Take Ti6GaSb (P-6m2). Which pressure gives it a density of 6.08 g/cm³, to within 0.02 g/cm³? We'll find out by running r2SCAN in VASP 6.6.1. The choices are 0, 2.5, 5, 7.5 and 10 GPa. Those are the only settings we can run.

The first run is at 0 GPa, and it gives 5.86 g/cm³. Right now we are too low. Here is the physics: pressure raises the density. That points to 2.5 GPa. The result is 5.96 g/cm³. Draw a straight line through the last two runs. It hits the target at about 5.5 GPa. The nearest setting we can use is 5 GPa. There we get 6.07 g/cm³. That is inside the tolerance. We end the search after three runs.